Picking a crystal by its elastic constant C12 from crystals that contain phosphorus

Which of 15 crystals that contain phosphorus has an elastic constant C12 of 39 GPa, within 2 GPa? I calculate the elastic constant C12 with PBEsol in VASP, one candidate at a time.

Here is the volume per atom of each candidate, as known from previous calculations.

```
candidate          volume per atom (Å³)
MgCdPb2P4 (I-4)                  26.367
BaPd2GeP (P4mm)                  19.684
ScZn2PN4 (I-4)                   11.255
AlGa2Sb2P (I-4m2)                25.800
Mg2PCl (P-6m2)                   22.434
SrAgP (P6_3/mmc)                 22.546
In4AsPN2 (P-42m)                 20.578
AlGa2PN2 (P3m1)                  13.667
GaBAsP (R3m)                     16.748
AlTlAsP (P3m1)                   24.875
NaCaP (P-62m)                    22.226
La3AlP (Pm-3m)                   33.395
GaIn2SbP2 (P3m1)                 26.421
In6AsP5 (P3m1)                   25.846
ZnInPS (R3m)                     22.555
```

For crystals that contain phosphorus, a larger volume per atom has mostly gone with a lower elastic constant C12 in earlier results, and this guides my choice.

My first calculation is for BaPd2GeP, which gives 61 GPa. I need a lower value, so I go to a crystal with a larger volume per atom. For AlTlAsP, with 24.875 Å³, I get 45 GPa. I draw a straight line through the last two points and read off a volume per atom of about 26.822 Å³. Among those left, GaIn2SbP2 (26.421 Å³) is nearest, and I get 40 GPa. So this crystal is the one I wanted, and I stop here.